**Finding the share of Cd replaced by Zn at which CdO (P6_3/mmc) reaches a target mean nearest-neighbour distance**

To find the share of Cd replaced by Zn that gives CdO (P6_3/mmc) a mean nearest-neighbour distance of 2.2178 Å (within 0.0100 Å), I ran a series of PBEsol calculations in the unnamed code. Runs can be set up at 0, 16.7, 50, 83.3 and 100 %, but not at any setting other than these.

I started at 50 %, which gives 2.1208 Å. That is too low, and from one run alone it is not clear which way to go, so a second run is made at 100 %. It gives 1.9687 Å. Fitting a straight line to the last two runs gives roughly 18 %. Taking the nearest available setting, 16.7 %, the result is 2.1286 Å. Still short of the target, though moving the right way, so I continued to 0 %, which gives 2.2211 Å. That counts as a match for the target, and the search is finished after four runs. Interpolated between the calculated points, the setting for exactly 2.2178 Å is roughly 0.6 %.